Which of 13 crystals of space group Fm-3m that contain sulfur comes to a mean nearest-neighbour distance of 2.5679 Å, within 0.0100 Å, is found by calculating the candidates one after another with PET-OMAD-S in UPET.

We already know the mean atomic mass of all candidates. The table lists it.

| candidate | mean atomic mass (u) |
|---|---|
| Co9S8 | 46.29 |
| ScPb2PS6 | 68.27 |
| ScTaGe2S6 | 56.35 |
| La2TiFeS6 | 57.39 |
| Cd3WS6 | 71.34 |
| Sr2CuWS6 | 61.50 |
| Mg2ScTaS6 | 46.69 |
| Ba3WS6 | 78.82 |
| ScPb2SbS6 | 77.35 |
| Cs2TaNbS6 | 73.20 |
| Cs2TaBiS6 | 84.81 |
| Ba2LaSbS6 | 72.77 |
| ScPb2BiS6 | 86.07 |

For crystals of space group Fm-3m that contain sulfur, earlier results suggest a useful rule: where the mean atomic mass is higher, the mean nearest-neighbour distance is mostly larger too. This helps decide which candidate to try. For ScPb2PS6, tried first, the mean nearest-neighbour distance is 2.4546 Å. To bring the value up toward the target, we take ScPb2SbS6, with a higher mean atomic mass of 77.35 u. Its result is 2.6423 Å. A straight line through the last two results puts the target at a mean atomic mass of about 73.75 u. Of the candidates left, Cs2TaNbS6 comes nearest (73.20 u), and it gives 2.6265 Å. The last result lies above the target, which calls for a lower mean atomic mass. The candidate Cd3WS6, at 71.34 u, yields 2.5658 Å. This result is within the tolerance, and so this crystal is the answer to the search.